Using Quantum ESPRESSO with PBE, runs at several values of the pressure are made until the lattice parameter a of Cs2MnAuCl6 (P-3m1) is within 0.0300 Å of 7.4198 Å. Runs are available only at the following settings: 0, 2, 4, 6 and 8 GPa.

Starting at 4 GPa, the calculation gives 6.9362 Å. So far the result is too low. It is known that pressure usually shortens the lattice parameters, which points the search toward 2 GPa. That run gives 7.1018 Å. From a straight line through the two latest results, the target should be reached at roughly -1.8 GPa. At 0 GPa, the nearest setting available, the result is 7.4065 Å. That falls within the tolerance, which completes the search in three runs.

The following table gathers every run described so far, listed in the order they were done.

```
pressure (GPa)   a (Å)
4               6.9362
2               7.1018
0               7.4065
```